Identification of a crystal with a target Young's modulus among crystals of space group P6_3/mmc

Calculations with PET-OMAD-S in UPET 0.3.1 are used to search 11 crystals of space group P6_3/mmc for one with a Young's modulus of 33.8 GPa, within 7.0 GPa. Only one candidate is calculated at a time. For each candidate, the volume per atom has been calculated previously. These values are collected in the table.

```
candidate,volume per atom (Å³)
Li3As,15.74
KNbS2,19.52
Li3P,14.33
OsB2,8.94
GaSn2N,18.71
BaAgBi,32.08
Na3P,23.18
Li3N,8.42
Na3Sb,28.91
ZrOs2,16.45
LiO,7.98
```

Among crystals of space group P6_3/mmc, a larger volume per atom has mostly been found to go with a lower Young's modulus. The choice of candidates is guided accordingly.

The first candidate chosen is GaSn2N. Its Young's modulus is calculated as 55.3 GPa. This is too high, so a crystal with a larger volume per atom is taken next: KNbS2, whose volume per atom is 19.52 Å³. It gives 102.5 GPa. The rule of thumb is not followed by KNbS2, whose result lies further from the target. Factors other than the volume per atom must therefore play a part, and the search is continued. A value above the target calls for a crystal with a larger volume per atom. The choice falls on Na3Sb (28.91 Å³), which yields 31.4 GPa. The search is concluded here, as this crystal gives the required value.